A volume per atom of 47.3 Å³, within 1.0 Å³, is sought among 14 crystals with the cubic perovskite structure. Candidates are calculated one after another with AM05 in SIESTA.

The mean atomic mass of each candidate is already known. It is listed below.

```
candidate  mean atomic mass (u)
TiSnO3                     42.9
BaMoO3                     56.3
HfPbO3                     86.7
AgSbO3                     55.5
SrSnO3                     50.9
PbTiO3                     60.6
SrHfO3                     62.8
BaTiO3                     46.6
BaPbO3                     78.5
CsGeI3                    117.2
CsSnI3                    126.5
CsCdBr3                    97.0
LaAlO3                     42.8
BaZrO3                     55.3
```

Earlier results for crystals with the cubic perovskite structure suggest a rule. A higher mean atomic mass mostly comes with a larger volume per atom. Candidates were chosen with this in mind.

The search starts with BaMoO3. The result is 13.0 Å³. This lies below the target. A higher mean atomic mass is needed. CsSnI3 has 126.5 u and gives 47.3 Å³. This crystal is therefore the one sought.